**Finding the strain along [001] under uniaxial stress that gives LaTaO4 (P2/c) a chosen transverse strain**

The aim is to find the strain along [001] under uniaxial stress at which the transverse strain of LaTaO4 (P2/c) reaches -0.16 %, within 0.04 %. Calculations with r2SCAN in the unnamed plane-wave code answer this. The available runs cover the settings -1, -0.5, +0.5 and +1 %. No other setting can be run.

Starting at -0.5 %, the calculation returns 0.18 %. It is known that a crystal that is stretched in one direction usually shrinks across it. With the current value too high, this fixes the side on which the next setting lies. The run at +0.5 % gave -0.17 %. The target was -0.16 %, and this result lies within the tolerance. The search therefore ends.